### Locating a given formation energy among crystals that contain cobalt

To identify which of 13 crystals that contain cobalt had a formation energy of -0.63 eV/atom within 0.04 eV/atom, the candidates were calculated individually with LDA in SIESTA 5.4.2. Earlier calculations had already provided the mean nearest-neighbour distance for each candidate, as shown below.

| candidate | structure | mean nearest-neighbour distance (Å) |
|---|---|---|
| CoPdO2 | R-3m | 1.894 |
| Co2Pt2SiGe3 | Pm | 2.359 |
| Co2P | antifluorite | 2.191 |
| Co2PtRuSi8 | P4/mmm | 2.322 |
| LiSc2Co | Heusler | 2.704 |
| HfAlCoCu | Pmm2 | 2.430 |
| Co3O4 | Fd-3m | 1.875 |
| VCoSi | half-Heusler | 2.306 |
| TiCo2RuSi8 | P4/mmm | 2.326 |
| AlCoCuW | P4mm | 2.436 |
| Co2NiS4 | spinel | 2.146 |
| CoPdSi2 | P2_1 | 2.365 |
| Al5Co | R-3c | 2.646 |

Earlier work on crystals that contain cobalt had shown a general tendency for a larger mean nearest-neighbour distance to accompany a higher formation energy, and the search followed this tendency. The search began with HfAlCoCu, which gave a formation energy of -0.20 eV/atom. The value lay above the target, so the search moved to a smaller mean nearest-neighbour distance. For Co2P, with 2.191 Å, the calculation gave -0.68 eV/atom. Being too low, the result led to the choice of VCoSi, a crystal with a larger mean nearest-neighbour distance of 2.306 Å, which yielded -0.65 eV/atom. This result identified the crystal that had been sought, after three runs.